We searched for the biaxial strain in the (001) plane that brings the volume per atom of HfTiSi2Ge2 (F222) to 15.955 Å³ within 0.060 Å³, calculating each setting with PET-OMAD-S in UPET. Calculations are available only at -2.4, -1.2, 0, +1.2 and +2.4 %, so the answer is limited to these settings.

The search began at 0 %, where the value is 15.667 Å³.

So far the result is too low. Because stretching a crystal usually gives it more volume, the search continued with +1.2 % and obtained 15.965 Å³.

That is close enough to the target, 15.955 Å³, and the search stops here after two runs.